Which biaxial strain in the (001) plane brings the minimum direct gap of SnCO4 (Cc) to 2.524 eV, give or take 0.007 eV? The answer comes from PBEsol calculations in GPAW with local orbitals. The data set covers -2, -1, 0, +1 and +2 % and no intermediate settings.

At 0 %, the starting run gives 2.586 eV.

The value is above the target. With only one run, the direction is not yet known, so -2 % is tried next and gives 2.666 eV.

By a linear estimate from the last two runs, the target lies at about +1.5 %. Running at +2 %, the nearest available setting, gives 2.523 eV.

With 2.523 eV at +2 %, the target of 2.524 eV is met, and the search ends after three runs.